**The volume per atom of crystals that contain indium and how to select by it**

Using PBE calculations in VASP 6.6.1, one crystal at a time, we look among 13 crystals that contain indium for a volume per atom of 10.22 Å³, within 0.60 Å³. For each candidate we already know the mean atomic mass, as shown in the following table.

| candidate | structure | mean atomic mass (u) |
|---|---|---|
| In2S | R3m | 87 |
| In2BAs3 | I4/mmm | 78 |
| TiIn5 | I4/mmm | 104 |
| In2S | P6/mmm | 87 |
| In2S | Amm2 | 87 |
| InH | zinc blende | 58 |
| InO3 | Cu3Au type | 41 |
| TaIn | rock salt | 148 |
| In2O | P4/mmm | 82 |
| GaInSeS4 | Imma | 56 |
| MgInN | P4/nmm | 51 |
| ScInSbP3 | P4/mmm | 62 |
| AlIn3N2 | P-6m2 | 67 |

To guide the choice, we use what earlier results for crystals that contain indium show, namely that a higher mean atomic mass usually comes with a larger volume per atom. Beginning with AlIn3N2, we find 22.05 Å³. The value lies above the target, so the next candidate should have a lower mean atomic mass. We take MgInN, with 51 u, and obtain 17.14 Å³. This is too high, so we turn to a crystal with a lower mean atomic mass: InO3, whose mean atomic mass is 41 u. It gives 10.52 Å³. With this result the search ends, since the crystal matches the target of 10.22 Å³.